Of 9 crystals that contain molybdenum, which reaches a Debye temperature of 367 K (tolerance 20 K)? Each candidate is calculated in turn with LDA in VASP 6.6.1. Each candidate's mean atomic mass is already available:

\begin{tabular}{lrr}
\hline
candidate & structure & mean atomic mass (u) \\
\hline
NaMoO3 & cubic perovskite & 33.39 \\
MoSn2 & P6\_222 & 111.12 \\
AlNiWMo & F-43m & 91.37 \\
Ti2AlMo & Heusler & 54.67 \\
Al5AgWMo & P4/mmm & 65.32 \\
WMo3N4 & P-6m2 & 65.96 \\
NaMoSe3 & cubic perovskite & 71.17 \\
PtMoSi & half-Heusler & 106.37 \\
AlRu2Mo & Heusler & 81.27 \\
\hline
\end{tabular}

Earlier results for crystals that contain molybdenum show that a higher mean atomic mass mostly goes with a lower Debye temperature. This guides the choice of the next candidate. Starting with WMo3N4, the Debye temperature comes out as 715 K. Since the value is above the target, MoSn2 follows, with its higher mean atomic mass of 111.12 u. It gives 363 K. That matches the target within tolerance. The search ends with this crystal.